## Dependence of the lattice parameter c of MgAl2O4 (R3m) on the share of Al replaced by Ga and choice of a working point

The aim of this experiment is to find the share of Al replaced by Ga at which MgAl2O4 (R3m) has a lattice parameter c of 14.31 Å, with a tolerance of 0.02 Å. The runs use PBEsol in VASP. We can perform runs at 0, 25, 50, 75 and 100 %, but at no other settings.

A first calculation at 0 % returns 14.09 Å. The starting setting was the most extreme one available, and the value it produced was too low. It follows that the answer must lie among the settings on one side only. The next step therefore takes 50 %, with the result 14.25 Å.

A linear estimate from the last two points puts the target near 69 %, so the run is made at 75 %, the closest setting available, and gives 14.32 Å. This value satisfies the tolerance, so the protocol stops at this point.